Here the task is to find the strain along [001] under uniaxial stress that brings the isotopically pure lattice thermal conductivity at 300 K of C (diamond) to 2737.52 W/(m K), with a tolerance of 9.00 W/(m K). The runs are done with PET-OMAD-S in UPET. Keep in mind that the only settings I am able to compute are -0.8, 0, +0.8 and +1.6 %.

My first calculation is at +0.8 %. It gives 2661.45 W/(m K). That is too low, and a single run does not tell me which way to go, so I try +1.6 % next. This gives 2593.97 W/(m K). If the value changed linearly, the target would be reached at about -0.10 %. The closest available setting is 0 %. It gives 2736.03 W/(m K). This is near enough to 2737.52 W/(m K), and the search is finished.